At which biaxial strain in the (0001) plane does the mean nearest-neighbour distance of NiAuSn2 (P-6m2) reach 2.6432 Å, within 0.0008 Å? We answer this with PBE calculations in VASP 6.6.1. Only the settings -3.6, -2.4, -1.2 and 0 % can be used.

At 0 %, the first run gives 2.6413 Å.

The search started at an end of the range. That result is too low. The remaining settings all lie on one side. We run -2.4 % next and obtain 2.6480 Å.

From a straight line through the last two points, the target lies at about -0.7 %. The run at -1.2 % gives 2.6434 Å.

The target is met within the tolerance, and the search is complete.